We want to find the pressure at which MgZnSn2O6 (R3) has a lattice parameter a of 5.295 Å, allowing 0.003 Å either way. Each run is a calculation with PBEsol in SIESTA. Runs are available at 0, 2, 4, 6 and 8 GPa and at no other settings.

A first calculation at 2 GPa yields 5.319 Å.

The result is too high, and pressure usually shortens the lattice parameters. Following that, we choose 6 GPa for the next run and obtain 5.288 Å.

The runs at 2 GPa and 6 GPa fall on either side of the target. We therefore try 4 GPa, which lies between them, and get 5.303 Å.

No setting reaches the target within the tolerance. The target of 5.295 Å lies between the results for the neighbouring settings 4 GPa and 6 GPa, but neither result is close enough. The closest is 6 GPa, with 5.288 Å. A straight line between the two results reaches the target at about 5.1 GPa.